Out of 10 crystals of space group Fm-3m, I looked for one with a band gap of 2.6 eV, within 0.1 eV. Each candidate was calculated in turn using revPBE in VASP 6.6.1. Values of the formation energy from earlier calculations are available for all the candidates and are listed in the table.

\begin{tabular}{lr}
\hline
candidate & formation energy (eV/atom) \\
\hline
Sr2HfPbO6 & -2.34 \\
CaLaRu2O6 & -1.69 \\
Sr2HfSnO6 & -2.63 \\
Sr2HfGeO6 & -2.65 \\
Ni3Pd & 0.11 \\
Ni3Sn & -0.13 \\
Sr2TiGeO6 & -2.52 \\
Sr2ZrHfO6 & -3.16 \\
Ni3Sb & -0.10 \\
Sr2OsGeO6 & -1.70 \\
\hline
\end{tabular}

Earlier results for crystals of space group Fm-3m show that those with a higher formation energy mostly have a smaller band gap, and this was used to guide the choice of candidates.

For the first candidate, Ni3Pd, the band gap is 0.0 eV. The value is below the target, so the next candidate has a lower formation energy. This is CaLaRu2O6 (-1.69 eV/atom), which gives 0.0 eV. As this is too low, a crystal with a lower formation energy was needed, and Sr2HfGeO6, at -2.65 eV/atom, gives 4.0 eV. A linear estimate based on the last two results suggests a formation energy of about -2.31 eV/atom. Of the remaining crystals, Sr2HfPbO6 (-2.34 eV/atom) lies nearest to this, and its result is 2.1 eV. Based on a straight line through the last two results, the formation energy needed is about -2.42 eV/atom. The closest remaining candidate is Sr2TiGeO6 (-2.52 eV/atom), giving 2.7 eV. This is within the tolerance, so this crystal is the one that was being looked for.